**How the biaxial strain in the (001) plane is chosen to give BaTiO3 (cubic perovskite) a wanted density**

At which biaxial strain in the (001) plane does the density of BaTiO3 (cubic perovskite) come to 6.37 g/cm³, within 0.01 g/cm³? This is found out here by a series of calculations with PBEsol, carried out in VASP. For this question, the settings at which runs can be carried out are -2.4, -1.6, -0.8 and 0 %, and no others.

The first run is made at 0 %, and a value of 6.18 g/cm³ is obtained. A value that is too low has been obtained. As stretching a crystal usually lowers its density, the next run is made at −0.8 %. This run yields 6.24 g/cm³. A straight line through the last two runs reaches the target at about −2.53 %. The nearest setting available is −2.4 %, where 6.37 g/cm³ is obtained. This is within the tolerance, so the search is complete.

The table below summarises the runs described above, listed in the order in which they were performed.

\begin{tabular}{lr}
\hline
strain (\%) & density (g/cm³) \\
\hline
0 & 6.18 \\
-0.8 & 6.24 \\
-2.4 & 6.37 \\
\hline
\end{tabular}